### Finding the biaxial strain in the (111) plane that gives FeSi (P2_13) a chosen in-plane stress

The goal is an in-plane stress of 4.62 GPa for FeSi (P2_13), with a tolerance of 0.50 GPa. We vary the biaxial strain in the (111) plane and calculate each case with PBE in VASP. Not every setting can be computed. The runs are limited to -1, -0.5, +0.5 and +1 %.

The first run, at +0.5 %, gives 2.33 GPa.

Here the result is too low. Since more stretching needs more tensile stress, we can tell where to look rather than guess. The next run uses +1 %, and it yields 4.57 GPa.

This is within the tolerance of the target, so the search ends after two runs.